The minimum direct gap across crystals of three elements: finding a match to a target

Among 10 crystals of three elements, we look for one with a minimum direct gap of 1.257 eV, within 0.200 eV. Each candidate is calculated in turn, using LDA in CP2K 2026.2. The geometries used here come from an earlier relaxation with r2SCAN. We already have the mean atomic mass for all candidates. These values are listed here.

| candidate | mean atomic mass (u) |
|---|---|
| Sc2CdO4 (spinel) | 38.0 |
| Al3B4N7 (R3m) | 15.9 |
| ZrTiO4 (R-3m) | 33.8 |
| GaAgO2 (P3m1) | 52.4 |
| Al2B3N5 (R3m) | 15.6 |
| Sc7AlN8 (Fmm2) | 28.4 |
| GaInF6 (R-3) | 37.3 |
| AlIn5N6 (R3) | 57.1 |
| Al5Sb3P2 (R3m) | 56.2 |
| Al4Sb3P (R3m) | 63.0 |

For crystals of three elements, previous results suggest that the minimum direct gap is mostly smaller where the mean atomic mass is higher. The choice is guided by this.

The search begins with Al2B3N5, which gives 3.792 eV. Too high. The next candidate, Sc2CdO4, has a higher mean atomic mass (38.0 u) and gives 2.688 eV. That is too high, so next we take a crystal with a higher mean atomic mass: GaAgO2, whose mean atomic mass is 52.4 u. It gives 1.278 eV. Since the result lies within the tolerance, this is the crystal sought and no further candidates need checking.